**Adjustment of share of Ba replaced by Sr to reach the required volume per atom of Ba (bcc)**

At which share of Ba replaced by Sr does the volume per atom of Ba (bcc) come to 58.36 Å³, within 0.40 Å³? PET-OMAD-S calculations in UPET were used to find out. The available runs covered 0, 25, 50, 75 and 100 %, and nothing in between or beyond.

The first run, at 75 %, gave 52.92 Å³. The result fell short of the target, and a single run did not show which way to go. A second run at 50 % gave 55.32 Å³. A straight-line estimate through the last two results gave roughly 18 %. Rounded to the nearest available setting, 25 %, this yielded 56.23 Å³. The step had not gone far enough. Going on to 0 % gave 58.27 Å³. The tolerance was met, and the search ended here.